I looked for a crystal among 9 films that contain silicon with an ionisation energy of 6.73 eV, give or take 0.06 eV. Each candidate was calculated in turn with WC in GPAW 26.7.0. All structures come from an earlier relaxation with PBE. From earlier calculations I have the band gap for every candidate:

```
candidate	crystal structure	film	band gap (eV)
Si2GeC(100)	Pmn2_1	6.9 Å	0.35
MgSiO3(001)	–	7 Å, O at the surface	3.29
CdSiN2(11-20)	R3m	9.5 Å	0.33
SiO2(110)	C222_1	13.1 Å	1.66
SiC(10-10)	P6_3mc	5.4 Å, H-capped	3.07
Si2GeN4(010)	P2_1/m	7.5 Å	0.93
Si5Se2O8(0001)	–	9 Å, Se at the surface	2.36
Mg3Si3Se2O7(001)	–	7 Å, Se at the surface	0.97
SiGe4(100)	C2/m	5.8 Å, H-capped	1.57
```

I chose the next candidate using a trend from earlier results for films that contain silicon: where the band gap is larger, the ionisation energy is mostly higher as well.

1. The search starts at SiGe4(100), whose ionisation energy is 4.85 eV.
2. Too low. I moved to MgSiO3(001), whose band gap is larger at 3.29 eV, and got 6.69 eV.

That matches the target of 6.73 eV within the tolerance, so this crystal is the one, found after two runs.